# The refractive index of crystals of space group Pmn2_1 and the search for a given value

Among 9 crystals of space group Pmn2_1, I looked for one with a refractive index of 1.70, within 0.03, calculating the refractive index with PBEsol in VASP for one candidate at a time.

Earlier calculations provide the band gap for all of the candidates, which I list here.

```
candidate  band gap (eV)
CdSO4               3.25
Mg2TeS              1.72
AlBN2               4.00
AgAsF4              2.11
TiSiO4              1.63
ScHO2               4.42
Li3VO4              4.01
Li3PO4              5.95
GaAlP2              1.43
```

For crystals of space group Pmn2_1, earlier results indicate that the refractive index is mostly lower where the band gap is larger. The choice of candidates followed this.

The search began with TiSiO4, which gave 2.37. The result being too high, the next candidate was AlBN2, which has a larger band gap (4.00 eV). It gave 2.20. This value is too high. A larger band gap was called for, so I chose Li3PO4, at 5.95 eV, which gave 1.60. To bring the value up, the next crystal needed a smaller band gap. I took ScHO2, with 4.42 eV, and the result was 2.06. I regret that the search ended without finding a crystal that meets the requirement. By the rule that guided it and by the results obtained, the band gap of the wanted crystal should fall between 4.42 eV and 5.95 eV. No untried candidate lies in that interval. Of all the crystals computed, Li3PO4 came closest, with 1.60.